The task is to find the biaxial strain in the (110) plane that brings the band gap of Y2ScInN4 (I4/mmm) to 1.64 eV, within 0.03 eV, with PBE0 calculations in the unnamed code. All structures used here had previously been relaxed with PBE. Runs could be performed at -2, -1, 0, +1 and +2 % and at no other settings.

At -2 %, the first run yields 2.26 eV. The first run, at the extreme end of the available settings, gives a value above the target, so only the settings on one side remain. The next is -1 %, which gives 2.18 eV.

The direction was right but the step too small, so +1 % is tried next, giving 1.85 eV. A linear estimate from the last two runs puts the target near +2.3 %. The closest setting available is +2 %, which gives 1.65 eV. This is close enough to the target, and four runs suffice.

The following table gives all runs in the order of their execution.

| strain (%) | band gap (eV) |
|---|---|
| -2 | 2.26 |
| -1 | 2.18 |
| 1 | 1.85 |
| 2 | 1.65 |